Aim: among 11 point defects in crystals that contain nitrogen, find one with a substitution energy of 3.7 eV (tolerance 0.2 eV). Each candidate is calculated in turn with r2SCAN, using VASP. The candidates and their changes in volume per atom, known from earlier runs:

\begin{tabular}{lrrr}
\hline
candidate & crystal structure & defect & change in volume (\%) \\
\hline
Si3N4 & P31c & O-doped, cell of 28 atoms & 0.65 \\
YSc3AlN5 & Cm & Si-doped, cell of 30 atoms & 5.25 \\
KNa2BN2 & I4/mmm & Pb-doped, cell of 30 atoms & 4.36 \\
GaN & zinc blende & Mn-doped, cell of 32 atoms & 0.35 \\
ScAl5N6 & C2/m & S-doped, cell of 36 atoms & 4.26 \\
Zr2N & P4\_2/mnm & Sn-doped, cell of 24 atoms & 0.60 \\
Zr4Ni2N & Fd-3m & Sn-doped, cell of 28 atoms & -0.58 \\
WN & P6\_3mc & V-doped, cell of 32 atoms & -0.84 \\
ZrTiCN & R3m & Se-doped, cell of 28 atoms & 5.05 \\
Al2PN & P3m1 & Ge-doped, cell of 36 atoms & 0.30 \\
Ga2PN & Cm & Se-doped, cell of 32 atoms & 1.50 \\
\hline
\end{tabular}

For point defects in crystals that contain nitrogen, a larger change in volume per atom has mostly gone with a higher substitution energy in earlier results. This guides the choice here.

The first crystal calculated is Sn-doped Zr2N, giving 3.0 eV. That is below the target. Moved to a larger change in volume per atom with Se-doped Ga2PN, at 1.50 %. Result: 0.6 eV. Se-doped Ga2PN breaks the rule of thumb, moving away from the target. So the change in volume per atom does not settle the matter by itself. Carrying on. Going to a larger change in volume per atom because the value is too low: Pb-doped KNa2BN2, change in volume per atom 4.36 %, result 3.1 eV. The last two results, joined by a straight line, meet the target at a change in volume per atom of about 5.05 %. Of the remaining crystals, Se-doped ZrTiCN (5.05 %) is closest. It gives 3.6 eV. Target reached: Se-doped ZrTiCN gives 3.6 eV. Done in four runs.